## The biaxial strain in the (001) plane at which PbO2 (Pa-3) reaches a given volume per atom

This part of the data set asks at which biaxial strain in the (001) plane the volume per atom of PbO2 (Pa-3) reaches 12.957 Å³, within 0.010 Å³. The answer comes from calculations with mBEEF in VASP. The settings covered by the runs are -1, -0.5, 0, +0.5 and +1 %. No other settings can be checked with this data.

At +1 %, the first calculation gives 13.120 Å³. We know that stretching a crystal usually gives it more volume. With the value so far too high, the next run is placed at 0 %. It gives 13.006 Å³.

From a straight line through the last two points, the target lies at about -0.43 %. The run at -0.5 %, which is closest to that, gives 12.950 Å³. This is within the tolerance, and the search ends after three runs.